## Searching crystals of space group Pmm2 for a chosen volume per atom

Among 13 crystals of space group Pmm2, we calculate the volume per atom of one candidate at a time with MS2 in VASP, looking for one within 0.600 Å³ of 12.560 Å³.

Here is the known mean atomic mass for each candidate:

| candidate | mean atomic mass (u) |
|---|---|
| SiGe7 | 67.1 |
| CdHgSeS | 106.0 |
| TiNbPb2O6 | 65.1 |
| Al2B2PN3 | 18.6 |
| Ti2NbMoSi4 | 49.6 |
| MgMnTeSe | 71.5 |
| Hf2SeN | 112.5 |
| Nb2W2Si3Ge | 88.8 |
| Ta2W2Si3Ge | 110.8 |
| Ti2TaMoSi4 | 60.6 |
| In7BAs8 | 88.4 |
| Al2Ga2PN3 | 33.3 |
| GaInSbN | 80.1 |

The choice is guided by a pattern seen earlier in crystals of space group Pmm2. Those whose mean atomic mass is higher mostly have a larger volume per atom.

We start with Ti2NbMoSi4, which comes out at 14.892 Å³. That is too high, so the next pick has a lower mean atomic mass: Al2Ga2PN3, at 33.3 u. It gives 12.699 Å³. So this is the crystal we set out to find, and it took two runs to get there.